Finding a target band gap among crystals that contain oxygen

Which of 10 crystals that contain oxygen has a band gap of 4.5 eV, within 0.2 eV? We calculate the band gap with LAK in VASP 6.6.1, one candidate at a time. All structures here are relaxed beforehand with HSE06.

The mean atomic mass is known for all candidates. The table collects it.

\begin{tabular}{lrr}
\hline
candidate & structure & mean atomic mass (u) \\
\hline
ZrSnO4 & Pmmm & 45.7 \\
TiSi3O8 & P3m1 & 21.7 \\
Ba4ZrHfTi2O12 & I4/mmm & 55.3 \\
SiO2 & P6\_3/mmc & 20.0 \\
AlHgNO & Pmma & 64.4 \\
MgAlNO & Pmc2\_1 & 20.3 \\
ScIn2Cu3O6 & C2/m & 46.8 \\
Ba2LuRuO6 & Fm-3m & 64.7 \\
Ta2O5 & C2/m & 63.1 \\
WO3 & P6/mmm & 58.0 \\
\hline
\end{tabular}

For crystals that contain oxygen, earlier results link a higher mean atomic mass to a smaller band gap in most cases. We let this steer the search.

1. We start with SiO2, whose band gap comes out at 5.6 eV.
2. Since the value lies above the target, we move to a higher mean atomic mass and take TiSi3O8, at 21.7 u. It yields 5.0 eV.
3. Too high. A higher mean atomic mass should help, so we try ZrSnO4 (45.7 u) and get 3.0 eV.

After three runs, we stop the search. The rule and the results point to a mean atomic mass between 21.7 u and 45.7 u, and no candidate we have not yet tried lies in that window. TiSi3O8 comes closest, with 5.0 eV.